**Tuning the lattice parameter a of In4I2BrCl (Cm) by pressure**

I wanted to find the pressure at which In4I2BrCl (Cm) had a lattice parameter a of 15.296 Å, to within 0.020 Å, and ran PBEsol calculations in VASP to find it. The set of settings open to calculation was 0, 0.5, 1 and 1.5 GPa, and nothing else.

I started at 0.5 GPa, which gave 15.179 Å. The result so far was too low, and pressure usually shortens the lattice parameters. That pointed to 0 GPa as the next setting, which gave 15.295 Å. With that run inside the tolerance, the search was complete after two runs.